Calculations with LDA+U in SIESTA are used to identify, among 9 crystals that contain germanium, a crystal with a minimum direct gap of 4.297 eV, within 0.090 eV. Candidates are taken one at a time. Structural relaxation preceded these calculations and was performed with PBE. For each candidate, the mean atomic mass is known in advance. The values are:

| candidate | structure | mean atomic mass (u) |
|---|---|---|
| HfSi2GeO8 | P2/m | 36 |
| SiGeO4 | F-43m | 27 |
| HfGeSn2O8 | P2/m | 51 |
| Si2GeO6 | C2 | 25 |
| HfSi2GeN4O2 | P1 | 40 |
| GeO2 | P3_221 | 35 |
| Zr2HfGeO8 | P2/m | 47 |
| Ge2N2O | Cmc2_1 | 38 |
| HfTi2GeO8 | P2/m | 40 |

The choice was guided by a trend found in earlier results for crystals that contain germanium: where the mean atomic mass is higher, the minimum direct gap is mostly smaller.

The search begins with HfTi2GeO8, which gives 1.764 eV. To raise the result, a candidate with a lower mean atomic mass is selected: Si2GeO6 (25 u), giving 4.340 eV. This crystal is therefore the one sought.